## Screening crystals with the Heusler structure by minimum optical phonon frequency

Among 11 crystals with the Heusler structure, the search looks for a minimum optical phonon frequency of 93.64 cm⁻¹, within 4.00 cm⁻¹. Each candidate receives its own calculation with PBEsol in SIESTA 5.4.2.

The following table gives the volume per atom of each candidate from earlier calculations.

| candidate | volume per atom (Å³) |
|---|---|
| TiNbRu2 | 14.921 |
| CuRh2Sn | 14.582 |
| CsLi2Sb | 27.388 |
| ScZn2Ni | 13.847 |
| ScAg2Au | 17.495 |
| NaLi2P | 15.186 |
| AlNiCu2 | 11.545 |
| AlOs2Mo | 14.239 |
| MgInAg2 | 18.550 |
| MgCdAg2 | 17.895 |
| MgInPd2 | 16.551 |

Earlier results for crystals with the Heusler structure show that those with a larger volume per atom mostly have a lower minimum optical phonon frequency. This guides the choice of candidates.

1. MgInPd2 comes first and gives 111.49 cm⁻¹.
2. Too high. A candidate with a larger volume per atom follows, namely MgCdAg2 at 17.895 Å³, and yields 104.83 cm⁻¹.
3. By a linear estimate, the target corresponds to a volume per atom of about 20.153 Å³. Of the candidates left, MgInAg2 with 18.550 Å³ comes closest and returns 92.53 cm⁻¹.

With this match, the search concludes after three runs.